**Tuning the band gap of Ta2O5 (Pmm2) by biaxial strain in the (100) plane**

The aim is to find the biaxial strain in the (100) plane at which Ta2O5 (Pmm2) has a band gap of 1.964 eV, to within 0.007 eV. The runs use PBE in VASP. Only the settings 0, +1, +2 and +3 % are available, so the search is limited to these values.

At 0 %, the first result is 1.996 eV.

The value from the first run, made at the extreme setting, is too high. With only one direction left, we take +2 % next. The result is 1.914 eV.

Following a straight line through the two latest results, the target should lie near +0.8 %. The run at +1 %, the nearest setting, gives 1.962 eV.

The result matches the target within the tolerance, so we stop here.

Here is every run from the steps above, listed in the order we made them.

```
strain (%)	band gap (eV)
0	1.996
2	1.914
1	1.962
```